Log: volume per atom of WSe2 (P6_3/mmc) as a function of share of Se replaced by Te

Target for WSe2 (P6_3/mmc): a volume per atom of 25.62 Å³, within 0.30 Å³. I change the share of Se replaced by Te and calculate each setting with rVV10 in VASP 6.6.1. For this, I am restricted to runs at 0, 12.5, 62.5, 75 and 100 %.

At 100 % the result is 26.82 Å³. My starting point was already at the end of the range, and the result there was too high. That leaves only one direction to go, so the next run was 62.5 %, which gave 24.92 Å³. A straight line through the last two runs reaches the target at about 76 %. The nearest setting available is 75 %, which gives 25.56 Å³. Good enough: the result is within tolerance, and I made three runs in total.